For AgGaS2 (I-42d), the biaxial strain in the (110) plane is sought that brings the mean nearest-neighbour distance to 2.3916 Å, within 0.0020 Å, using PET-OMat-S calculations in UPET 0.3.1. Calculations are available only at -3, -1.5, 0, +1.5 and +3 %.

The first run, at 0 %, gives 2.3784 Å. The value so far is too low. Since stretching a crystal usually moves its atoms apart, the next run uses +1.5 %, which gives 2.3856 Å.

The linear estimate from the last two runs is about +2.7 %. The closest setting available is +3 %, which gives 2.3926 Å. This is within the tolerance, so the search ends.